The target is a lattice parameter a of 5.1865 Å for ZnS (zinc blende), within 0.0100 Å. To find the share of Zn replaced by Cu that gives it, runs with PET-OMAD-S in UPET were made. At present, runs can be set up at 0, 25, 50, 75 and 100 % only.

The first run, at 100 %, gives 5.1264 Å. A value that is too low, from a first run at an extreme setting, leaves settings on one side only. Next in line was 50 %, which gave 5.2432 Å. The last two runs, joined by a straight line, point to about 74 %. Taking the nearest setting, 75 %, gives 5.1843 Å. With this, the search is complete after three runs.